## Matching a required minimum direct gap among crystals of three elements

Which of 9 crystals of three elements reaches a minimum direct gap of 2.320 eV, within 0.100 eV? Candidates are calculated one after another with SCAN in GPAW 26.7.0. Before the calculations, each structure was relaxed with PBE+D3(BJ). The table gives the known mean atomic mass of every candidate.

```
candidate        mean atomic mass (u)
In2SeS (R3m)                    85.17
HfTiS4 (P2/m)                   59.10
Cu2WS4 (I-42m)                  62.74
LiH2N (I-4)                      5.74
Mo2SeS3 (P3m1)                  61.18
ZrSnO4 (P-3m1)                  45.66
W4Se5S3 (P3m1)                 102.20
CdHgCl4 (P-4m2)                 75.80
BaSnF4 (P4/nmm)                 55.34
```

Among crystals of three elements, a higher mean atomic mass has mostly gone with a smaller minimum direct gap in earlier results. The search uses this to choose candidates. First run: W4Se5S3, giving 1.274 eV. The value is too low. In2SeS, whose mean atomic mass is lower at 85.17 u, gives 0.752 eV. In2SeS shifted the value the wrong way. Mean atomic mass does not account for everything here. To raise the value, BaSnF4 (mean atomic mass 55.34 u, so lower) is tried: 3.894 eV. A straight-line estimate gives a mean atomic mass of about 70.28 u. Of the remaining candidates, CdHgCl4 at 75.80 u is nearest. Result: 2.332 eV. The result lies within the tolerance, so the search stops at this crystal.